Which of 12 crystals that contain lead has a Debye temperature of 189.66 K, within 5.00 K? Each candidate is calculated in turn. The calculations use PET-OMAD-S in UPET.

The mean atomic mass needs no calculation here. The known values are listed below.

| candidate | structure | mean atomic mass (u) |
|---|---|---|
| GePbSe2 | P4/mmm | 109 |
| LaAgPb2 | P4/nmm | 165 |
| Ge2Pb | P-3m1 | 117 |
| CaPb | P4/mmm | 124 |
| CsPbI2Cl | Pmmm | 126 |
| CaPbF4 | P4/mmm | 54 |
| BaWMoPbO8 | I-4 | 63 |
| Pb5SeS4 | Immm | 124 |
| Sn3PbTe4 | Pm-3m | 134 |
| SrPb2 | CdI2 type | 167 |
| CdSnPbSe3 | P3m1 | 113 |
| Ge2SnPb | P-4m2 | 118 |

The candidates are crystals that contain lead. For such crystals that contain lead, earlier results link a higher mean atomic mass with a lower Debye temperature in most cases. The choice relies on this link.

The first candidate is Ge2SnPb. Its Debye temperature comes out at 174.65 K. The result is too low. Next comes CdSnPbSe3, with a lower mean atomic mass of 113 u. Its value is 200.79 K. That is too high. The next candidate has a higher mean atomic mass. It is Ge2Pb, with a mean atomic mass of 117 u. It gives 187.12 K. It matches the target of 189.66 K. The search stops after three runs.